Search for the thickness of a film with (010) faces at which TaWMo (Fmm2) reaches a target density of states near the Fermi level

Sought: the thickness of a film with (010) faces at which TaWMo (Fmm2) has a density of states near the Fermi level of 1.148 states/eV per atom, within 0.020 states/eV per atom. Calculated with LDA in SIESTA. All calculations used structures relaxed earlier with PBE. The settings open to calculation are 4.6, 6.9, 9.2 and 11.5 Å, and no others.

At 9.2 Å the result is 0.728 states/eV per atom. This is too low, and one run does not show which way to go. A second run at 6.9 Å gives 0.976 states/eV per atom. Not far enough yet. A run further on, at 4.6 Å, yields 1.146 states/eV per atom. This meets the target within the tolerance. The search ends after three runs.